Which biaxial strain in the (001) plane gives Ni3PdSi2Ge2 (Pm) a mean nearest-neighbour distance of 2.364 Å, within 0.001 Å, is the question here, and calculations with PBE in VASP settle it. Runs are available at -1, 0, +1 and +2 % and at no other settings.

The first run, at 0 %, gives 2.369 Å. The value so far is too high. Since stretching a crystal usually moves its atoms apart, the search moves to −1 %, which gives 2.364 Å. With this result inside the tolerance, the search concludes.